Which share of Hf replaced by Ti gives HfSe2 (P2_1/c) a band gap of 0.751 eV? The tolerance is 0.030 eV. Runs with B1WC in VASP settle this. The crystal structures had been relaxed beforehand with r2SCAN. The permitted settings are 0, 25, 50, 75 and 100 %. Runs at other settings are not possible.

The first run, at 100 %, gives 0.664 eV. The first setting tried was the outermost one available. The value it produced was too low. Only one direction is left open. The next run uses 75 % and returns 0.752 eV. The result matches the target of 0.751 eV within the tolerance. The search stops after two runs.